Search over share of Cl replaced by H for a set mean nearest-neighbour distance in LiCl (rock salt)

At what share of Cl replaced by H does the mean nearest-neighbour distance of LiCl (rock salt) reach 2.1338 Å, within 0.0500 Å? Calculations with PET-OMAD-S in UPET answer this. The settings that can be computed are 0, 25, 50, 75 and 100 %.

At 75 %, the first result is 2.2452 Å. This is too high. One run does not show which way to go, so a second run is made at 25 %. It gives 2.4677 Å. Wrong direction. The search switches to 100 %. There the value is 1.9832 Å. The results for 75 % and 100 % lie on either side of 2.1338 Å. These two settings are neighbours, so nothing lies between them. Neither is close enough. 75 % comes closest, with 2.2452 Å. Interpolating in a straight line gives about 86 %.